## Determination of the biaxial strain in the (0001) plane that gives LuRu3B2 (P6/mmm) a prescribed strain normal to the plane

The aim is to establish the biaxial strain in the (0001) plane for which the strain normal to the plane of LuRu3B2 (P6/mmm) lies within 0.20 % of -1.86 %. To this end, runs at several settings were made with r2SCAN in GPAW 26.7.0. It should be understood that results can be obtained solely at -3, -1.5, +1.5 and +3 %.

A first calculation at -3 % yields 2.08 %.

The next run uses -1.5 % and gives 1.00 %. This setting was chosen because the value so far was too high, and a crystal that is stretched in a plane usually gets thinner across it.

According to a straight line through the last two points, the target lies at about +2.5 %. Of the available settings, +3 % is nearest. It yields -1.85 %.

This result agrees with the target of -1.86 % within the tolerance, and the search ends after three runs.

The following table gives all runs in the order in which they were made.

| strain (%) | normal strain (%) |
|---|---|
| -3 | 2.08 |
| -1.5 | 1.00 |
| 3 | -1.85 |